## Which biaxial strain in the (0001) plane gives WC (WC type) the wanted c-axis product of resistivity and mean free path

For WC (WC type), the biaxial strain in the (0001) plane giving a c-axis product of resistivity and mean free path of 37.3 ×10⁻¹⁶ Ω m² within 0.4 ×10⁻¹⁶ Ω m² is sought by calculation (r2SCAN, the unnamed code). Runs can be set up at 0, +1, +2 and +3 %. Intermediate settings are not possible.

The first calculation, at +1 %, yields 34.1 ×10⁻¹⁶ Ω m². Below target. To find the direction, a second run at 0 %: 31.4 ×10⁻¹⁶ Ω m². A linear estimate gives about +2.2 %. Run at +2 %, nearest possible: 37.2 ×10⁻¹⁶ Ω m². The target was 37.3 ×10⁻¹⁶ Ω m², and this result is within tolerance. Done.

Runs, in chronological order:

```
strain (%),c-axis product of resistivity and mean free path (×10⁻¹⁶ Ω m²)
1,34.1
0,31.4
2,37.2
```